# Lattice thermal conductivity at 300 K of CaZn2P2 (P-3m1) as a function of strain along [0001] under uniaxial stress

The aim is to find the strain along [0001] under uniaxial stress at which CaZn2P2 (P-3m1) has a lattice thermal conductivity at 300 K of 7.4 W/(m K) to within 0.1 W/(m K). Each run is a PBEsol calculation in VASP. The accessible settings are limited to -3, -2, -1 and 0 %.

The first run, at 0 %, gives 6.8 W/(m K). At the end of the range, the first run fell short of the target. That leaves the settings on one side only. With −1 %, the result is 7.1 W/(m K). By a linear estimate, the target lies at about −2.0 %. The next run uses −2 %, the nearest available, and gives 7.5 W/(m K). With the result this close to 7.4 W/(m K), within the tolerance, no further runs are needed. The search took three runs.